I sought the share of Cd replaced by Zn at which the density of CdTe (zinc blende) reaches 5.804 g/cm³ within 0.004 g/cm³, using PBEsol calculations in VASP. Calculations can be carried out only at the following settings: 0, 25, 50, 75 and 100 %.

The first run, at 25 %, gave 5.824 g/cm³. With the result above the target and no direction yet known, I tried 0 % next, which gave 5.825 g/cm³. The value moved away from the target. I therefore reversed direction and ran at 50 %, obtaining 5.805 g/cm³. The result agrees with the target within the tolerance, and the search was complete after three runs.